## Target volume per atom for ScAlN2 (P4/mmm): a search over the biaxial strain in the (001) plane

I looked for the biaxial strain in the (001) plane at which the volume per atom of ScAlN2 (P4/mmm) reaches 10.188 Å³, within 0.020 Å³, by calculating it with r2SCAN in GPAW 26.7.0. Only 0, +1.2, +2.4 and +3.6 % can be used as settings.

A first run at 0 % results in 10.029 Å³. At this point the result was too low. It is known that stretching a crystal usually gives it more volume, so the next run used +2.4 % and gave 10.353 Å³. A linear estimate from the last two points gives about +1.2 %, so I chose the nearest available setting, +1.2 %. This yields 10.189 Å³. The run at +1.2 % gives 10.189 Å³, which meets the target of 10.188 Å³.